Take 11 carbon interstitials. We look for a defect formation energy of 3.4 eV, with a tolerance of 0.1 eV. We calculate one crystal after another with PBEsol in VASP. The table below lists the maximum shift of a host atom for each candidate. These values come from earlier calculations.

<table>
<tr><th>candidate</th><th>crystal structure</th><th>defect</th><th>max. shift of a host atom (Å)</th></tr>
<tr><td>BaB6</td><td>R-3m</td><td>C interstitial, +3% biaxial strain in the (111) plane, cell of 29 atoms</td><td>0.4</td></tr>
<tr><td>Al9CuAgIr</td><td>P4mm</td><td>C interstitial, cell of 25 atoms</td><td>0.6</td></tr>
<tr><td>Si4Ge3Sn2C3</td><td>Pmm2</td><td>C interstitial, cell of 25 atoms</td><td>1.4</td></tr>
<tr><td>TlMo3Te3</td><td>P6_3/m</td><td>C interstitial, cell of 29 atoms</td><td>0.1</td></tr>
<tr><td>CdPt3</td><td>Cu3Au type</td><td>C interstitial, cell of 33 atoms</td><td>0.1</td></tr>
<tr><td>YSi2</td><td>P6/mmm</td><td>C interstitial, cell of 25 atoms</td><td>0.1</td></tr>
<tr><td>Hf5C4N</td><td>R-3m</td><td>C interstitial, cell of 31 atoms</td><td>0.6</td></tr>
<tr><td>TiNbCN</td><td>R3m</td><td>C interstitial, cell of 29 atoms</td><td>0.4</td></tr>
<tr><td>AlNi3</td><td>Cu3Au type</td><td>C interstitial, cell of 33 atoms</td><td>0.1</td></tr>
<tr><td>ZrHf4N5</td><td>R-3m</td><td>C interstitial, cell of 31 atoms</td><td>1.3</td></tr>
<tr><td>NiSi</td><td>Pmmn</td><td>C interstitial, cell of 33 atoms</td><td>0.6</td></tr>
</table>

Among carbon interstitials, earlier results link the two properties. A larger maximum shift of a host atom mostly comes with a higher defect formation energy. That guides the next choice.

The first candidate is the C interstitial in TlMo3Te3. Its defect formation energy comes out at 2.1 eV.

Below target. We go to the C interstitial in BaB6, with its larger maximum shift of a host atom of 0.4 Å, and get 3.3 eV.

This meets 3.4 eV within the tolerance. So the search has found its crystal.